At which pressure does Cs2SiF6 (Fm-3m) reach a minimum optical phonon frequency of 68 cm⁻¹, within 2 cm⁻¹? Runs with r2SCAN in VASP answer this. Runs are possible only at 0, 2.5, 5 and 10 GPa.

Starting at 5 GPa: 93 cm⁻¹. Above target. One run does not show which way to go, so 0 GPa is tried next: 68 cm⁻¹. The target is met within tolerance after two runs. No further runs.